A crystal of the required band gap among crystals of two elements

Using AK13 in VASP, we calculated the band gap of one candidate at a time, looking among 11 crystals of two elements for a value of 0.511 eV within 0.100 eV. The calculations started from structures that had been relaxed with r2SCAN. For every candidate, the mean atomic mass had been known beforehand. The table below gave it.

```
candidate           mean atomic mass (u)
Si7Ge (Pmm2)                        33.7
SiC (R3m)                           20.0
InAs (zinc blende)                  94.9
ZrO2 (P4_2/nmc)                     41.1
InN (wurtzite)                      64.4
InS (Pnnm)                          73.4
SiC (zinc blende)                   20.0
SiC (P4_2/mnm)                      20.0
InSe (Pnnm)                         96.9
SiC (P6_3mc)                        20.0
BaAs (P-6m2)                       106.1
```

The choice was guided by earlier results for crystals of two elements: among them, a higher mean atomic mass mostly came with a smaller band gap.

The search started with SiC (R3m). Its band gap was 2.773 eV. The last value exceeded the target, so InAs, with its higher mean atomic mass of 94.9 u, was calculated next, giving 0.606 eV. The value was close enough to 0.511 eV, and the search stopped with this crystal.